## Finding the biaxial strain in the (100) plane that gives GeO2 (rutile) the wanted minimum direct gap

Using PW91 in VASP, I search for the biaxial strain in the (100) plane at which the minimum direct gap of GeO2 (rutile) equals 0.95 eV, within 0.02 eV. I can only run the calculation at the following settings: -0.75, 0, +0.75 and +1.5 %.

I start with a run at -0.75 % and obtain 1.19 eV.

My first run used a setting at the end of the range, and its value came out too high. Only settings on one side remain, so I try 0 % next, which gives 1.05 eV.

If I draw a straight line through the last two results, it meets the target near +0.54 %. I run the closest available setting, +0.75 %, and obtain 0.94 eV.

That is close enough to the target of 0.95 eV, and I stop after three runs.